# A crystal with a chosen effective electron mass from among crystals that contain nitrogen

The question here is which of 13 crystals that contain nitrogen has an effective electron mass of 0.257 mₑ, within 0.020 mₑ. The effective electron mass is calculated with r2SCAN in the unnamed plane-wave code, for one candidate at a time. The minimum direct gap of each candidate is already known from earlier calculations and is listed in the following table.

| candidate | structure | minimum direct gap (eV) |
|---|---|---|
| AlGa3P2N2 | Cm | 0.833 |
| TaZn2N3 | C2/m | 1.378 |
| Sc2AlN3 | R3 | 2.688 |
| YSc4BN6 | P3m1 | 1.913 |
| GaAl3N4 | P-43m | 4.007 |
| YAl4N5 | I4/mmm | 1.157 |
| Al5GaN6 | P31m | 4.404 |
| Mg2SiSnN4 | I-4 | 2.957 |
| Al2B3P2N3 | Cm | 1.865 |
| Al2GaInN4 | P-6m2 | 2.146 |
| AlGaInN3 | P3m1 | 1.221 |
| YMgGaSnN4 | Pm | 1.295 |
| Y3AlN4 | Pm | 2.209 |

For crystals that contain nitrogen, earlier results suggest a simple guide: a larger minimum direct gap usually comes with a larger effective electron mass. The choice of candidates follows this rule.

1. The first candidate is AlGa3P2N2, whose effective electron mass comes out as 0.173 mₑ.
2. As the last result is too low, we move to TaZn2N3, whose minimum direct gap is larger at 1.378 eV, and obtain 0.651 mₑ.
3. On a linear estimate from the last two results, the target corresponds to a minimum direct gap of roughly 0.929 eV. The closest remaining candidate is YAl4N5, at 1.157 eV, which yields 0.249 mₑ.

With this value inside the tolerance, the crystal in question has been found.